The question is which of 10 crystals that contain zinc reaches a band gap of 2.3 eV, with a tolerance of 0.1 eV. PBE+rVV10L+U calculations in VASP 6.6.1 test one candidate at a time. Geometries come from a prior relaxation with PBEsol. The mean atomic mass of each candidate is already known:

| candidate | mean atomic mass (u) |
|---|---|
| Zn2SeS (P2) | 60.4 |
| Zn2TeSe (P2) | 84.3 |
| Zn4SeS3 (P-43m) | 54.6 |
| ZnS (zinc blende) | 48.7 |
| Zn6Te2Se3S (P1) | 76.4 |
| MgZn3Te2Se2 (P3m1) | 79.2 |
| ZnGeN2 (R-3m) | 41.5 |
| MgZnO2 (P3m1) | 30.4 |
| ZnSe (zinc blende) | 72.2 |
| Zn6TeSe3S2 (P2) | 68.4 |

Earlier results for crystals that contain zinc show that those with a higher mean atomic mass mostly have a smaller band gap, and this guides the choice.

1. The search starts with Zn2TeSe, which gives 0.6 eV.
2. The result is too low. Next is ZnS, whose mean atomic mass is lower at 48.7 u, and it gives 2.7 eV.
3. Linear estimate from the last two results: a mean atomic mass of about 55.5 u. The closest remaining candidate is Zn4SeS3, at 54.6 u, giving 2.3 eV.

This crystal meets the target within the tolerance, which ends the search.